The task is to find the pressure that puts the lattice parameter c of ZrIr2MoSi2 (Pmc2_1) at 6.31 Å, with a tolerance of 0.01 Å. We calculate with PBEsol, using Quantum ESPRESSO 7.5. The available settings are 0, 2, 4 and 8 GPa. There are no runs at any other setting.

We start at 0 GPa. That gives 6.38 Å. The value so far is too high. Since pressure usually shortens the lattice parameters, the next setting to try is 2 GPa, on the side that this points to. It gives 6.36 Å. A straight line through the last two runs reaches the target at about 7.0 GPa. The nearest available setting is 8 GPa, which gives 6.31 Å. That is within the tolerance, so the search stops here.